Transverse strain of As2H2C9S2Cl2 (P-1) as a function of strain along [001] under uniaxial stress

For As2H2C9S2Cl2 (P-1), the transverse strain depends on the strain along [001] under uniaxial stress. Using r2SCAN+D3(BJ) in the unnamed code, we search for the strain along [001] under uniaxial stress that gives -0.630 %, within 0.100 %. Consider only -3, -1.5, +1.5 and +3 %, since runs at any other setting are not possible here.

The first run, at -3 %, gives 1.268 %.

The value so far is too high. Since a crystal that is stretched in one direction usually shrinks across it, the next setting is +1.5 %. It gives -0.572 %.

This lies within the tolerance, and the search ends.